The aim is to find which of 10 crystals that contain carbon has a formation energy of 0.45 eV/atom, within 0.08 eV/atom, calculating one candidate at a time with PBEsol+D3 in SIESTA 5.4.2.

Known values of mean atomic mass for the candidates are collected below.

| candidate | structure | mean atomic mass (u) |
|---|---|---|
| SnH5CIBr2N2 | Pm | 37.5 |
| Si4PbC5 | R3m | 38.0 |
| SnH5CI2BrN2 | Pm | 41.5 |
| Si4SnC5 | I-4m2 | 29.1 |
| Ge2Se6C | C222 | 70.1 |
| SnH5CI3N2 | Amm2 | 45.4 |
| SiSnC2 | R3m | 42.7 |
| CaCO3 | R-3c | 20.0 |
| CO2 | C2/c | 14.7 |
| Na3AgC2O6 | P-6m2 | 24.7 |

Guiding the choice is a rule from earlier results for crystals that contain carbon: a higher mean atomic mass mostly comes with a higher formation energy. The first candidate is SnH5CIBr2N2, with a formation energy of −0.70 eV/atom. Too low. Next is SnH5CI3N2, whose mean atomic mass of 45.4 u is higher, with a result of −0.66 eV/atom. The value lies below the target. A candidate with a higher mean atomic mass is needed. Ge2Se6C, at 70.1 u, gives 0.43 eV/atom. The target is reached with Ge2Se6C, at 0.43 eV/atom. In total, three runs were needed.